### Finding a wanted band gap among crystals that contain lead

Which of 13 crystals that contain lead has a band gap of 0.736 eV, within 0.090 eV? To answer this, the band gap is computed with PBE, using GPAW, for one candidate at a time. For each candidate, the formation energy has already been calculated. These values are given in the table that follows.

| candidate | structure | formation energy (eV/atom) |
|---|---|---|
| GaPb | I-4m2 | 0.1529 |
| GeSnPb14 | Amm2 | 0.2199 |
| CdAg2Pb | Pmm2 | 0.0469 |
| Pb5Te4Se | C2/m | -0.4284 |
| LaTaPb2O6 | Amm2 | -2.2301 |
| Si6SnPb | R3m | 0.2164 |
| Cd2Pb8Te5S5 | Cm | -0.4245 |
| TaSnPbC | Pmm2 | 0.5688 |
| AgPbF6 | P-1 | -1.5923 |
| Ti2SnPb3O9 | P-3m1 | -1.9522 |
| Ge3PbO8 | Immm | -1.3237 |
| ZrHfPb2O6 | I4/m | -2.4795 |
| SrPb3Te4 | Pm-3m | -0.7266 |

Among crystals that contain lead, a higher formation energy has mostly gone with a smaller band gap in earlier results, and the search makes use of this. The first calculation is made for TaSnPbC and yields 0.000 eV. The result lies below the target, so the search turns to Cd2Pb8Te5S5, whose formation energy of -0.4245 eV/atom is lower. Its calculated value is 0.804 eV. That result is within the tolerance, so this is the crystal that was sought.